The goal is a lattice parameter b of 8.169 Å for Al4CuRh (Cmmm), within 0.020 Å, by adjusting the pressure. The runs below were done with PBE in VASP. Of all the settings one might want, only 0, 5, 10 and 15 GPa can actually be computed.

I started at 0 GPa, which gives 8.536 Å.

Here it helps to recall that pressure usually shortens the lattice parameters. The value is currently too high, so the next run uses 5 GPa and gives 8.396 Å.

Fitting a straight line to the last two runs gives roughly 13.1 GPa. Taking the nearest available setting, 15 GPa, the result is 8.182 Å.

That falls within the tolerance around the target, which ends the search.

Below is a summary of the runs discussed so far, listed in the order they were done.

| pressure (GPa) | b (Å) |
|---|---|
| 0 | 8.536 |
| 5 | 8.396 |
| 15 | 8.182 |